Tuning the band gap of SiO2 (C2) by biaxial strain in the (001) plane

The aim is to find the biaxial strain in the (001) plane at which the band gap of SiO2 (C2) reaches 5.74 eV, within 0.01 eV. This is determined from PBE calculations in VASP. The available settings are limited to -2, -1, 0, +1 and +2 %.

The search begins at 0 %, which gives 5.64 eV. The value is too low. A single run gives no direction, so a second run follows at +2 %, giving 5.47 eV. A straight line through the last two runs reaches the target at about -1.2 %. The nearest available setting is -1 %, which gives 5.70 eV. Moving further in the same direction to -2 % gives 5.74 eV. This meets the target within the tolerance. The search ends after four runs.